Worked exercise: setting the mean nearest-neighbour distance of Mo2TeS3 (Imm2) through the biaxial strain in the (010) plane

Using MACE-MPA-0+D3(BJ) in MACE, we searched for the biaxial strain in the (010) plane at which the mean nearest-neighbour distance of Mo2TeS3 (Imm2) equalled 2.4715 Å within 0.0006 Å. Calculations were limited to the settings 0, +0.75, +1.5 and +2.25 %.

A first run was made at 0 %. It gave 2.4629 Å.

At this stage the value was too low. It is known that stretching a crystal usually moves its atoms apart. The search therefore continued with +1.5 %, and the result was 2.4713 Å. This was within the tolerance of the target, and the search ended after two runs.